Question: which of 13 crystals of space group P3m1 has a Debye temperature of 343.53 K, within 20.00 K? The Debye temperature is calculated one candidate at a time with PET-OMat-S in UPET 0.3.1.

The table lists the volume per atom of each candidate, taken from earlier calculations.

```json
[
  {"candidate": "NiCu2Ir", "volume per atom (Å³)": 12.5},
  {"candidate": "InCuAgPd", "volume per atom (Å³)": 17.3},
  {"candidate": "Mn2TeSe", "volume per atom (Å³)": 29.0},
  {"candidate": "Hf3NbFe8", "volume per atom (Å³)": 13.7},
  {"candidate": "ZrTi3Re8", "volume per atom (Å³)": 16.7},
  {"candidate": "ZrHfTi4N6", "volume per atom (Å³)": 10.4},
  {"candidate": "InCuAuBi", "volume per atom (Å³)": 22.6},
  {"candidate": "AlIn2Sb3", "volume per atom (Å³)": 34.3},
  {"candidate": "Al2NiAu", "volume per atom (Å³)": 15.1},
  {"candidate": "Ga4In2Sb3As3", "volume per atom (Å³)": 28.9},
  {"candidate": "Al3CuAg", "volume per atom (Å³)": 16.6},
  {"candidate": "Ta2Mo4CN5", "volume per atom (Å³)": 10.4},
  {"candidate": "NiCuAg", "volume per atom (Å³)": 13.5}
]
```

Among crystals of space group P3m1, a larger volume per atom has mostly gone with a lower Debye temperature in earlier results. The search uses this to pick candidates. The search starts at ZrTi3Re8, which gives a Debye temperature of 260.68 K. The result is too low. Moving to a smaller volume per atom, NiCu2Ir at 12.5 Å³ gives 355.63 K. This crystal meets the target within the tolerance. The search stops here.